How the biaxial strain in the (001) plane was adjusted to set the in-plane stress of SnO (P4/nmm)

In this example we wanted to know at which biaxial strain in the (001) plane the in-plane stress of SnO (P4/nmm) reached -1.6 GPa, within 0.3 GPa. We answered this with PBE+D3(BJ) calculations in VASP 6.6.1. We restricted ourselves to -1.6, -0.8, +0.8 and +1.6 %, because no calculations could be carried out at any other setting.

The first run, at -1.6 %, gave -2.8 GPa. At this point the value was too low. We knew that more stretching needs more tensile stress, so we chose -0.8 % as the next setting, on the side that this pointed to. It gave -1.4 GPa. This met the target of -1.6 GPa within the tolerance, so we stopped. If we interpolated between our runs, exactly -1.6 GPa would come at about -0.914 %.